## Strain along [010] under uniaxial stress needed for a target minimum direct gap in BaTi2PbO6 (Amm2)

Target: minimum direct gap of BaTi2PbO6 (Amm2) at 2.67 eV ± 0.01 eV. Variable: strain along [010] under uniaxial stress. Method WC, program GPAW 26.7.0. Input structures: relaxed with r2SCAN. Runs are available only at 0, +0.8, +1.6 and +2.4 %.

At 0 %: 2.47 eV. Result of the first run is below the target. That run already sat at the limit of the range, so the search can only move one way. +0.8 % gives 2.52 eV. Continue further, to +2.4 %: 2.66 eV. That meets the tolerance. No further runs needed.